### Search over biaxial strain in the (0001) plane for a wanted mean nearest-neighbour distance of Zr2MoN3 (P-3m1)

The question was at which biaxial strain in the (0001) plane the mean nearest-neighbour distance of Zr2MoN3 (P-3m1) reaches 2.2167 Å, within 0.0020 Å. It was answered by calculations with PET-OMAD-S in UPET 0.3.1. The answer has to be looked for among -2, -1, 0, +1 and +2 %, since runs are possible at these settings only.

First, a run at +1 % was made, giving 2.2259 Å. So far the value is too high. The next setting, -1 %, was picked on the side indicated by the fact that stretching a crystal usually moves its atoms apart, and it gave 2.2072 Å.

A straight line through the last two runs reaches the target at about 0.0 %. The nearest available setting, 0 %, was run next and gave 2.2156 Å. The tolerance is met by this value, so the search was concluded.